Which strain along [010] under uniaxial stress gives Cu2WSe2S2 (Fmm2) the wanted volume per atom

The volume per atom of Cu2WSe2S2 (Fmm2) is to be brought to 21.386 Å³ (tolerance 0.010 Å³) by varying the strain along [010] under uniaxial stress. Each run uses PET-OMat-S+D3(BJ) in UPET. Runs can be set up at -0.8, 0, +0.8 and +1.6 %. Intermediate settings are not possible.

Run 1, at +1.6 %, gives 21.527 Å³.

Current value: too high. Since stretching a crystal usually gives it more volume, the next setting is 0 %. Result: 21.386 Å³. The target was 21.386 Å³, and this result is within tolerance. Done.